**Searching for a wanted basal-plane Drude plasma energy across crystals of space group I4/mmm that contain ruthenium**

Among 9 crystals of space group I4/mmm that contain ruthenium, we look for one whose basal-plane Drude plasma energy comes to 5.905 eV, allowing 0.100 eV either way. We calculate the basal-plane Drude plasma energy with PBEsol in the unnamed plane-wave code, one crystal at a time. The table below lists the volume per atom of each candidate, known from earlier calculations.

| candidate | volume per atom (Å³) |
|---|---|
| BaRu2P2 | 19.246 |
| Ta2PtRu | 15.672 |
| Ta2AgRu | 16.000 |
| Cu2Ru | 12.129 |
| TiRu3 | 13.818 |
| HfRu2Si2 | 15.168 |
| RuMo2 | 14.866 |
| Ta2Ru | 16.202 |
| Ti3Ru2 | 14.482 |

Earlier calculations on crystals of space group I4/mmm that contain ruthenium show a trend that guides our choice: crystals of this kind with a larger volume per atom mostly have a lower basal-plane Drude plasma energy. We start with BaRu2P2, whose basal-plane Drude plasma energy comes out as 3.600 eV. Too low, so next comes Ta2AgRu with a smaller volume per atom of 16.000 Å³, giving 5.886 eV. This falls within the tolerance, so the search is complete after two runs, and this crystal is our answer.